## The longitudinal speed of sound across crystals that contain gallium and the search for a desired value

Calculations with SIESTA 5.4.2, using WC, are performed candidate by candidate in order to find which of 8 crystals that contain gallium has a longitudinal speed of sound of 4.41 km/s, within 0.10 km/s.

The mean atomic mass is already known for every candidate and is listed in the following table.

| candidate | structure | mean atomic mass (u) |
|---|---|---|
| Sc2GaN3 | I4/mmm | 34 |
| GaSb | wurtzite | 96 |
| AlGaAg2Te4 | I-4 | 103 |
| GaAgTe2 | I-42d | 108 |
| Y2GaN3 | I4/mmm | 48 |
| Ga4Sb3P | P-43m | 84 |
| GaIn3Sb4 | P-43m | 113 |
| GaInAg2Te4 | I-4 | 114 |

In earlier results for crystals that contain gallium, the mean atomic masses and longitudinal speeds of sound have mostly moved in opposite directions, a higher mean atomic mass usually meaning a lower longitudinal speed of sound. The selection follows this pattern.

Starting with GaIn3Sb4, one obtains a longitudinal speed of sound of 3.64 km/s.

This is too low, so a crystal with a lower mean atomic mass is taken next: AlGaAg2Te4, whose mean atomic mass is 103 u. It gives 3.59 km/s.

Against expectation, AlGaAg2Te4 lies further from the target than before, which shows that the mean atomic mass alone does not decide the outcome. We proceed with the search. To raise the result, a candidate with a lower mean atomic mass is needed, and GaSb (96 u) is calculated next, giving 4.05 km/s.

The two most recent results, taken as lying on a straight line, indicate a mean atomic mass of approximately 91 u. Ga4Sb3P, with 84 u, is closest to this and yields 4.37 km/s.

This is the crystal that was looked for, and no further candidates need be examined.